Aim: among 8 crystals that contain lithium, find one with a Fermi velocity of 2.465 ×10⁵ m/s, within 0.300 ×10⁵ m/s. Candidates are calculated one by one with PBEsol in Elk 10.4.9. Geometries come from an earlier relaxation with r2SCAN.

Each candidate's mean atomic mass is already available:

| candidate | structure | mean atomic mass (u) |
|---|---|---|
| LiCd2Ge | F-43m | 76.1 |
| LiIn | CsCl type | 60.9 |
| LiIn | Fd-3m | 60.9 |
| LiO | rock salt | 11.5 |
| LiO | zinc blende | 11.5 |
| Li2AlRh | F-43m | 35.9 |
| LiInAuSn | F-43m | 109.4 |
| LiIn | R-3m | 60.9 |

Earlier results for crystals that contain lithium show that a higher mean atomic mass mostly goes with a higher Fermi velocity. This guides the choice of the next candidate. For LiIn (CsCl type), calculated first, the result is 12.226 ×10⁵ m/s. The result is too high. The next candidate is LiO (rock salt), with a lower mean atomic mass of 11.5 u. It gives 2.554 ×10⁵ m/s. This crystal is the one sought. Search complete.